## Which of the crystals of space group I4/mmm has the wanted maximum zone-centre phonon frequency without LO shift

Calculations with SevenNet-l3i5 in SevenNet, done one candidate at a time, were used to find which of 16 crystals of space group I4/mmm has a maximum zone-centre phonon frequency without LO shift of 552 cm⁻¹, within 40 cm⁻¹.

Earlier calculations give the following mean nearest-neighbour distances for the candidates:

| candidate | mean nearest-neighbour distance (Å) |
|---|---|
| Y2ScAlN4 | 2.25 |
| Ag2BC2 | 1.78 |
| Nb2Se5 | 2.50 |
| Ni9Sn2Sb | 2.60 |
| Y2ScGaN4 | 2.32 |
| Al2Cu | 2.62 |
| Ca2In2O5 | 2.24 |
| Y2ScBN4 | 2.03 |
| SrAl4 | 2.81 |
| HfAu2 | 2.89 |
| TaNb2C3 | 2.24 |
| Co2NiAg | 2.60 |
| Ca2LiLaTi4O12 | 2.10 |
| Au2BC2 | 1.77 |
| Al2Co2Cu | 2.48 |
| RuPb2O4 | 2.14 |

For crystals of space group I4/mmm, previous results show a trend: larger mean nearest-neighbour distance, mostly lower maximum zone-centre phonon frequency without LO shift. The choice of candidates follows it. The calculated maximum zone-centre phonon frequency without LO shift of Co2NiAg, the first candidate, is 265 cm⁻¹. Below target, so the next candidate has a smaller mean nearest-neighbour distance: Y2ScGaN4 at 2.32 Å. It gives 555 cm⁻¹. This crystal meets the target within the tolerance. Total: two runs.